For Se (P3_121), the aim is to locate the biaxial strain in the (0001) plane at which the minimum direct gap equals 0.64 eV within 0.03 eV. The runs below were done with PBE+D3(BJ) in VASP. For this question the available runs cover -3, -1.5, 0, +1.5 and +3 % only.

At −3 %, the starting point, the calculation yields 0.18 eV. The opening run sat at the end of the available range and fell short of the target. Only one direction is left to try, so 0 % follows, with a result of 0.50 eV. Taking a straight line through the previous two runs, the target falls at about +1.3 %, and the closest setting that can be used, +1.5 %, produces 0.66 eV. The result lies within the allowed deviation from the target, so the search ends after three runs.